How we set the mean nearest-neighbour distance of NaH (rock salt) by changing the share of Na replaced by Li

We wanted to find the share of Na replaced by Li at which NaH (rock salt) had a mean nearest-neighbour distance of 2.238 Å, give or take 0.020 Å. For that we ran r2SCAN in the unnamed code. Only the settings 0, 25, 50, 75 and 100 % are admissible for the calculations.

We opened with a run at 100 %. It returned 2.003 Å. That first run, at the outermost setting, gave a value that was too low. Nothing lay past it, so we went the other way to 50 %, and the result was 2.234 Å. This was close enough to 2.238 Å, so no further runs were needed.